We searched 15 crystals of two elements for one with a c-axis Drude plasma energy of 4.42 eV (within 0.20 eV). Candidates were calculated one after another with PBEsol in the unnamed plane-wave code. Each candidate's Fermi velocity had been calculated earlier. These values are given below.

```
candidate  structure  mean Fermi velocity (×10⁵ m/s)
PtIr            R-3m                           4.921
RhRu            R-3m                           6.273
TiAg        I4_1/amd                           2.515
Pd2W          I4/mmm                           1.894
TiPd2         I4/mmm                           3.303
Nb2Mo          P-3m1                           5.587
Ta2Mo         I4/mmm                           5.074
TaCu2         P6/mmm                           5.274
NbW3          P4/mmm                           7.892
NbAu2         I4/mmm                           3.434
CsN2          I4/mmm                           3.822
TiNi          P4/nmm                           2.274
Hf2Au         I4/mmm                           4.945
NbGe3         I4/mmm                           4.857
AgRu3         P4/mmm                           3.703
```

Earlier results had shown that, for crystals of two elements, the Fermi velocity and c-axis Drude plasma energy mostly rise together, a higher Fermi velocity going with a higher c-axis Drude plasma energy. This informed the choice. First calculated was TiNi, with a c-axis Drude plasma energy of 3.34 eV. This was too low, so a crystal with a higher Fermi velocity came next: TiPd2, whose Fermi velocity is 3.303 ×10⁵ m/s. It gave 3.23 eV. The result of TiPd2 moved away from the target despite its Fermi velocity, so the rule of thumb did not hold here. We continued. Since the result was too low, we chose CsN2, with a higher Fermi velocity (3.822 ×10⁵ m/s). Its result was 4.31 eV. The result was within the tolerance, and the search ended with this crystal.